Finding a target elastic constant C11 among crystals of space group R-3m

We are looking among 13 crystals of space group R-3m for one with an elastic constant C11 of 143.40 GPa, give or take 10.00 GPa. Candidates are calculated one by one with r2SCAN in VASP. Here is the volume per atom of each candidate, taken from earlier calculations:

```
candidate	volume per atom (Å³)
MgSn3C4N8	14.676
InSbTe2	32.091
ScInN2	12.070
InCuO2	13.758
Rh3Ge2Se2	17.052
YSc2InN4	12.554
LaTlTe2	38.309
YSc2AlN4	11.435
MnS	17.232
LaTlSe2	32.349
K4CdP2	36.109
ScAgO2	13.871
LaTlS2	29.357
```

Within crystals of space group R-3m, the elastic constant C11 is mostly lower when the volume per atom is larger, based on earlier results. We lean on that here.

The first candidate is LaTlSe2, and its elastic constant C11 comes out at 70.71 GPa.

Too low. Next is LaTlS2, whose volume per atom is smaller at 29.357 Å³, and it gives 81.62 GPa.

A straight line through the last two results puts the target at a volume per atom of about 12.414 Å³. Of the crystals left, YSc2InN4 comes nearest, at 12.554 Å³, and it gives 377.36 GPa.

That is too high, so we move to a crystal with a larger volume per atom: Rh3Ge2Se2, at 17.052 Å³. It gives 198.49 GPa.

Linear estimate from the last two results: a volume per atom of about 18.437 Å³. Among the candidates left, MnS is closest (17.232 Å³) and gives 147.50 GPa.

The search is done, since this crystal is the match. Total: five runs.